### Finding the biaxial strain in its plane that gives MoO3 (single layer) a target electron affinity

The goal is the biaxial strain in its plane that brings the electron affinity of MoO3 (single layer) to 6.708 eV, within 0.010 eV. We calculate with PBEsol in VASP. For this question, the data set offers runs at 0, +0.75, +1.5 and +2.25 % and nowhere else.

Starting at 0 %, the calculation gives 6.844 eV.

A value that is too high at the outermost setting leaves only one direction open. The search therefore tries +0.75 % next and obtains 6.766 eV.

Drawing a straight line through the last two results, we expect the target at about +1.31 %. The run at +1.5 %, the nearest option, yields 6.702 eV.

With this result inside the tolerance, the search is complete.

The table below gives each run in the sequence in which it took place.

| strain (%) | electron affinity (eV) |
|---|---|
| 0 | 6.844 |
| 0.75 | 6.766 |
| 1.5 | 6.702 |